### Finding a target density of states at the Fermi level among crystals that contain tungsten

Among 13 crystals that contain tungsten, which one has a density of states at the Fermi level of 0.33 states/eV per atom to within 0.02 states/eV per atom? We calculate the density of states at the Fermi level with PBE in GPAW, taking one candidate at a time.

As a starting point, earlier calculations supply the mean nearest-neighbour distance of each candidate, summarised below.

| candidate | structure | mean nearest-neighbour distance (Å) |
|---|---|---|
| WN | WC type | 2.200 |
| HfWN2 | P-3m1 | 2.227 |
| TiAlW | P-6m2 | 2.644 |
| NbW2C3 | P-3m1 | 2.187 |
| TiW | Cmmm | 2.749 |
| WMoN2 | Pmm2 | 2.175 |
| VWO5 | I4mm | 1.835 |
| WMoO5 | I4mm | 1.875 |
| MgCdW2O6 | R3 | 2.050 |
| VWN2 | P3m1 | 2.115 |
| TaAlW | P-6m2 | 2.699 |
| NbAlW | P-6m2 | 2.692 |
| TaW | Cmmm | 2.790 |

For crystals that contain tungsten, earlier results indicate that the density of states at the Fermi level is mostly higher where the mean nearest-neighbour distance is larger. The choice of candidates follows this trend.

We begin with VWN2, whose density of states at the Fermi level comes out at 0.36 states/eV per atom.

Since the value is too high, we choose MgCdW2O6, which has a smaller mean nearest-neighbour distance of 2.050 Å. The calculation yields 0.54 states/eV per atom.

For MgCdW2O6 the value has moved the wrong way, although the mean nearest-neighbour distance suggested otherwise. This is a reminder that the mean nearest-neighbour distance is only a rough guide, and the search continues. We are above the target, so a crystal with a smaller mean nearest-neighbour distance comes next. For VWO5, with 1.835 Å, the value is 0.33 states/eV per atom.

With this value inside the tolerance, the search is complete after three runs, and this crystal is the one sought.